**Adjusting the biaxial strain in the (0001) plane to set the in-plane stress of SiC (wurtzite)**

For SiC (wurtzite), we searched for the biaxial strain in the (0001) plane yielding an in-plane stress of -4.700 GPa within 0.900 GPa, with each run calculated at the PET-OMat-S level in UPET. Runs can be carried out only at -1.5, -0.75, +0.75 and +1.5 %, with no intermediate settings.

The first run, at +0.75 %, gives 4.231 GPa. With the current value too high, the choice of the next setting follows from the fact that more stretching needs more tensile stress. Accordingly, -1.5 % is calculated next and yields -9.394 GPa.

The linear estimate based on the last two runs is about -0.72 %, and the closest setting that can be used, -0.75 %, gives -4.557 GPa. After three runs, the setting -0.75 % yields -4.557 GPa, which satisfies the target of -4.700 GPa.

Each of the runs mentioned above appears in the table below, which preserves the order of execution.

| strain (%) | in-plane stress (GPa) |
|---|---|
| 0.75 | 4.231 |
| -1.5 | -9.394 |
| -0.75 | -4.557 |